# Worked example: searching crystals that contain aluminium for a target formation energy

We are looking for a formation energy of −0.5491 eV/atom, within 0.0600 eV/atom, among 11 crystals that contain aluminium. The formation energy is calculated for one crystal at a time, with PBEsol in GPAW 26.7.0. Earlier calculations give the volume per atom for each candidate, as listed here.

```
candidate	volume per atom (Å³)
Al2Fe6Si3Sn (P3m1)	13.837
AlN (zinc blende)	10.559
YAlN2 (Pmmn)	11.441
Al3Ga3Ag2 (P-4m2)	16.855
TiTaAl10 (P312)	16.020
AlGaIn2As4 (Amm2)	25.388
Al2Ga2SbAs3 (Pmm2)	24.364
Al4CuAg (P4/mmm)	17.398
Al2InBi2As (Cm)	30.266
MnAl4Co2Ni (Cmmm)	11.686
HfAl8Co4 (I4/mmm)	13.486
```

Earlier results for crystals that contain aluminium show that those with a larger volume per atom mostly have a higher formation energy. We use this to guide the choice.

Our first calculation is for Al2Ga2SbAs3, and it gives a formation energy of −0.2903 eV/atom. Too high a result points to a smaller volume per atom, and Al4CuAg, at 17.398 Å³, is calculated next, yielding 0.0642 eV/atom. This time the rule of thumb failed: Al4CuAg took us further from the target. The volume per atom alone does not decide the outcome. Since the result exceeds the target, the next candidate has a smaller volume per atom. This is AlN (10.559 Å³), which gives −1.4255 eV/atom. A straight line through the last two results puts the target at a volume per atom of about 14.582 Å³. Of the remaining candidates, Al2Fe6Si3Sn comes nearest (13.837 Å³), and it gives −0.3022 eV/atom. The last two results define a straight line that meets the target at a volume per atom of around 13.116 Å³. The nearest remaining crystal is HfAl8Co4 (13.486 Å³), which gives −0.5017 eV/atom. The result is close enough, so the search can stop here with this crystal.